Target: a band gap of 2.094 eV (tolerance 0.009 eV) for GaAlP2 (P-4m2), to be reached by adjusting the biaxial strain in the (001) plane. Method G0W0@PBEsol, code VASP. The structures used here come from an earlier relaxation with PBE. The choice of setting is restricted to 0, +0.5, +1 and +1.5 %.

The first run, at 0 %, gives 2.150 eV. The value from the first run, taken at a range limit, exceeds the target. The search continues on the one open side with +1 %, which gives 2.029 eV. From the last two runs, a linear estimate gives roughly +0.46 %. The closest setting that can be used is +0.5 %. It yields 2.089 eV. This is within the tolerance, and the search ends after three runs.